# Crystals of space group Imm2: screening by mean nearest-neighbour distance

This entry looks for a mean nearest-neighbour distance of 2.02 Å, to within 0.03 Å, among 14 crystals of space group Imm2, calculating one candidate at a time with PET-OMat-S in UPET 0.3.1. Already available for every candidate is the mean atomic mass, listed here.

```
candidate   mean atomic mass (u)
ZnCd2Te3                   112.2
AlIn4AsP4                   68.5
LaNdAl2Si2                  65.5
Hg5TeSe3S                  140.0
Ge3Sn3Pb4                  140.3
ZnSiO3                      28.3
Al2CoPt2                   100.6
In7As2P3N2                  76.8
SbAsTe2Se                  106.2
AlGa2P2N                    40.4
AlWN2                       59.7
CsLaAs                     115.6
AlGa2As3                    65.2
TiTa2MoO8                   52.8
```

Among crystals of space group Imm2, a higher mean atomic mass has mostly gone with a larger mean nearest-neighbour distance in earlier results, so the choice is made with that in mind.

Starting with ZnSiO3, the result is 1.85 Å. Too low. Next is TiTa2MoO8, which has a higher mean atomic mass (52.8 u), giving 2.01 Å. Found it. This crystal meets the tolerance after two runs.